## Picking one of the crystals of space group Pmc2_1 by its Young's modulus

Which crystal should we pick? The candidates are 14 crystals of space group Pmc2_1. The goal is a Young's modulus of 504 GPa, within 9 GPa. We compute the Young's modulus of each candidate separately, with PBEsol in VASP 6.6.1. Before we start, here is the volume per atom of each candidate, taken from earlier calculations.

| candidate | volume per atom (Å³) |
|---|---|
| B2PN | 8.58 |
| PtIrSi2 | 14.50 |
| NiPtSiGe | 14.03 |
| GaAlAs2 | 22.81 |
| GaInAsN | 18.48 |
| Cu2BrCl | 20.13 |
| GaInN2 | 13.29 |
| AlNi2As | 13.02 |
| NiRuSi2 | 12.57 |
| AlGaPN | 15.05 |
| MgZnO2 | 11.85 |
| Al2PN | 14.72 |
| Zn2TeSe | 25.09 |
| GaNi2As | 13.18 |

For crystals of space group Pmc2_1, past results show a trend. When the volume per atom is larger, the Young's modulus is mostly lower. We let this guide the search.

We begin with NiRuSi2. Its calculated Young's modulus is 294 GPa. To bring the value up, the next candidate has a smaller volume per atom: B2PN (8.58 Å³). The result is 499 GPa. So this is the crystal that matches the target of 504 GPa. The search ends.